**The refractive index of crystals of space group P3m1: a targeted screening**

The refractive index of 15 crystals of space group P3m1 is to be calculated with PBEsol in Quantum ESPRESSO, one candidate at a time, until one meets 3.3 within 0.1. Values of the band gap from earlier calculations are available for all candidates and appear in the table that follows.

```json
[
  {"candidate": "CaZnSe2", "band gap (eV)": 1.282},
  {"candidate": "YGa2N3", "band gap (eV)": 1.314},
  {"candidate": "GaAl3N4", "band gap (eV)": 3.278},
  {"candidate": "MgZn5Se6", "band gap (eV)": 1.319},
  {"candidate": "MgBeSe2", "band gap (eV)": 2.558},
  {"candidate": "Zn2CdS3", "band gap (eV)": 1.394},
  {"candidate": "AlB5N6", "band gap (eV)": 3.042},
  {"candidate": "ScAlAs2", "band gap (eV)": 1.456},
  {"candidate": "YAl2InN4", "band gap (eV)": 1.297},
  {"candidate": "MgZn3S4", "band gap (eV)": 2.225},
  {"candidate": "CsTiTlF6", "band gap (eV)": 4.128},
  {"candidate": "InSiCN", "band gap (eV)": 1.548},
  {"candidate": "B3SbAs2", "band gap (eV)": 0.625},
  {"candidate": "ScBN2", "band gap (eV)": 1.939},
  {"candidate": "ZnBeTe2", "band gap (eV)": 1.601}
]
```

Previous results for crystals of space group P3m1 suggest that their refractive index mostly falls as the band gap rises, being lower where the band gap is larger. This relation guided which candidates were tried.

The first candidate is Zn2CdS3, whose refractive index comes out as 2.5. The value falls short of the target, so the next candidate has a smaller band gap. This is B3SbAs2, with 0.625 eV, and it gives 3.2. This crystal therefore meets the target of 3.3, which completes the search after two runs.